### Tuning the lattice parameter a of FeCoSi4 (R-3m) by pressure

Target: a lattice parameter a of 3.805 Å for FeCoSi4 (R-3m), within 0.005 Å. Setting varied: pressure. Method: PET-OMat-S in UPET 0.3.1. The data set covers 0, 5, 10 and 15 GPa and no other settings.

Run 1 is at 15 GPa. The result is 3.715 Å. Because pressure usually shortens the lattice parameters, a value that is too low calls for a move to 5 GPa. The run with 5 GPa gives 3.771 Å. The last two runs give a linear estimate of about -1.1 GPa. The next run is at 0 GPa, the nearest available setting. It gives 3.805 Å. This is within the tolerance. The search ends here.